**Finding the strain along [100] under uniaxial stress that gives In5As2P3 (I-4m2) a chosen volume per atom**

For In5As2P3 (I-4m2), the task is to find the strain along [100] under uniaxial stress at which the volume per atom equals 27.56 Å³ to within 0.01 Å³. The runs below are PBE calculations done in VASP. The set of allowed settings is limited to -1, -0.5, 0, +0.5 and +1 %.

We start at +0.5 %. This gives 27.75 Å³. To correct a value that is too high, we use the fact that stretching a crystal usually gives it more volume. This leads to 0 %, and the run gives 27.68 Å³. If we draw a straight line through the last two results, it meets the target at roughly -0.86 %. We use the closest setting, -1 %, and obtain 27.56 Å³. Since this is close enough to 27.56 Å³, the search is complete.